### Finding the pressure that gives YScGa2N4 (Cm) a set minimum direct gap

The task is to set the pressure so that the minimum direct gap of YScGa2N4 (Cm) is 2.427 eV, give or take 0.010 eV. We use HSE06 calculations in the unnamed plane-wave code. The crystal structures were relaxed with PBE before these calculations. Only the following settings are possible for the runs: 0, 3, 6 and 9 GPa.

The first run is at 0 GPa. It gives 2.396 eV.

The search started at one end of the range, and the result was too low. That leaves only the settings on one side. I chose 6 GPa for the next run. The result was 2.531 eV.

The results at 0 GPa and 6 GPa are on either side of the target. We try 3 GPa, which lies between them. This gives 2.465 eV.

The settings 0 GPa and 3 GPa are neighbours. The target of 2.427 eV lies between their results. Neither result is within the tolerance. The closest one is 0 GPa, with 2.396 eV. A straight line between the two results reaches the target at about 1.3 GPa.